We need the thickness of a film with (10-10) faces that brings the minimum direct gap of AlSb (wurtzite) to 2.411 eV, within 0.020 eV. Runs are made with PBE0@PBE in GPAW. The crystal structures were relaxed beforehand with PBEsol. The run grid is fixed at 3.8, 7.5, 11.3 and 15 Å. Points between these settings cannot be run.

At 3.8 Å, the first calculation gives 3.470 eV.

Run one was made at an extreme setting and came out too high. That leaves settings on one side only. 7.5 Å is next, with a result of 2.413 eV. The target was 2.411 eV. This result is within the tolerance, so the search stops.